At which share of Ge replaced by Si does KNaGeAs2 (C2) have a density of 3.008 g/cm³, within 0.020 g/cm³? Calculations with PBE in GPAW 26.7.0 provide the answer. We cannot choose the setting freely, because runs are possible only at 0, 25, 50, 75 and 100 %.

We start at 100 % and obtain 2.862 g/cm³. Since the first run, made at the end of the range, gave a value that was too low, every setting that could raise it lies on the same side. We take 50 % next and find 3.053 g/cm³.

The target thus lies between the results at 50 % and 100 %, so the next run is at 75 %, between the two. It gives 2.960 g/cm³. The search therefore ends without a setting that reaches the target within the tolerance. The results for 50 % and 75 %, which sit next to each other in the range, bracket the target of 3.008 g/cm³, but both lie outside the tolerance. The best we can report is 50 %, with 3.053 g/cm³, and a linear interpolation places the target at roughly 62 %.